# Which of the crystals that contain tin has the wanted maximum zone-centre phonon frequency without LO shift

Goal: among 10 crystals that contain tin, find one whose maximum zone-centre phonon frequency without LO shift is 581 cm⁻¹ within 20 cm⁻¹. Calculations use SevenNet-0 in SevenNet 0.13.0, one crystal at a time. We already have the mean atomic mass for each crystal, listed below.

| candidate | structure | mean atomic mass (u) |
|---|---|---|
| GaAuSn2O6 | R3 | 60 |
| Ni2AuSn3 | P6_3/mmc | 112 |
| CaCu2Sn2 | Cmcm | 81 |
| CuSn2O3 | Cmm2 | 58 |
| GeSn3O8 | Cmmm | 46 |
| Mg2SiSnO6 | R3 | 29 |
| ScCuSn2O6 | Amm2 | 44 |
| HfTaSnO6 | Imm2 | 64 |
| TiSnSe4 | Imma | 80 |
| Sc2Al2SnC2 | R3m | 41 |

Earlier results show a trend for crystals that contain tin. A higher mean atomic mass usually comes with a lower maximum zone-centre phonon frequency without LO shift. We choose candidates with this in mind.

1. We start with CaCu2Sn2, which gives 209 cm⁻¹.
2. This is too low, so we pick a crystal with a lower mean atomic mass: Sc2Al2SnC2, at 41 u. It gives 641 cm⁻¹.
3. Fitting a straight line to the last two results points to about 47 u in mean atomic mass. Among those left, GeSn3O8 is nearest with 46 u. Its result is 728 cm⁻¹.
4. GeSn3O8 goes the wrong way, against the rule of thumb. The mean atomic mass alone does not decide the result. Since the result is too high, the next candidate has a higher mean atomic mass: GaAuSn2O6, at 60 u, giving 592 cm⁻¹.

That is the crystal we were after. The search ends.